The target is a bulk modulus of 52.2 GPa, within 4.0 GPa, and the candidates are 15 crystals that contain phosphorus. Calculations with PET-OMat-S in UPET 0.3.1 are run for one candidate after another. The table below lists the mean nearest-neighbour distance of each candidate, taken from earlier calculations.

| candidate | structure | mean nearest-neighbour distance (Å) |
|---|---|---|
| In4AsP3 | P-43m | 2.598 |
| ZnSiSbP | Pmm2 | 2.420 |
| Al5InAs5P | Cm | 2.455 |
| Al4In4P3N5 | Pm | 2.075 |
| AlGa2SbP2 | I-4m2 | 2.455 |
| AlGa3SbAs2P | Cm | 2.474 |
| In4Sb2PN | Pmm2 | 2.571 |
| Al6P5N | P31m | 2.187 |
| In6SbAs4P | P3m1 | 2.671 |
| Ru3W3P2 | Pm | 2.461 |
| AlGeP | P3m1 | 2.394 |
| Mn2AsP | P2_1/c | 2.306 |
| In3SbP2 | Pm | 2.623 |
| Ge2SnPbAs2P2 | Cm | 2.575 |
| Ga5As4P | I-4 | 2.442 |

Among crystals that contain phosphorus, a larger mean nearest-neighbour distance has mostly gone with a lower bulk modulus in earlier results. This trend guides the choice of candidates.

The first calculation is for Ga5As4P. Its bulk modulus comes out as 63.0 GPa. The last result exceeds the target, so AlGa3SbAs2P is calculated next, with a larger mean nearest-neighbour distance of 2.474 Å. It gives 59.3 GPa. To bring the value down, the next candidate should have a larger mean nearest-neighbour distance. The choice is In4Sb2PN, at 2.571 Å, which gives 51.9 GPa. This value matches 52.2 GPa within the tolerance, so this crystal is the one that was looked for.